## Finding the pressure that gives La2ScTiO6 (P4/mmm) the wanted volume per atom

The question for La2ScTiO6 (P4/mmm) is which pressure puts its volume per atom at 12.822 Å³, allowing 0.030 Å³ either way. We find out with PBE calculations in VASP 6.6.1. Only the settings 0, 2, 4 and 8 GPa were available for the calculations.

Starting with 8 GPa, we get 12.418 Å³. The value so far is too low. Since pressure lowers the volume per atom, the next setting should lie on the side that corrects this, so we try 4 GPa, which gives 12.681 Å³.

A linear estimate from the last two runs puts the target near 1.9 GPa, so we run at 2 GPa, the closest setting available, and get 12.825 Å³. With this result inside the tolerance, we can stop the search.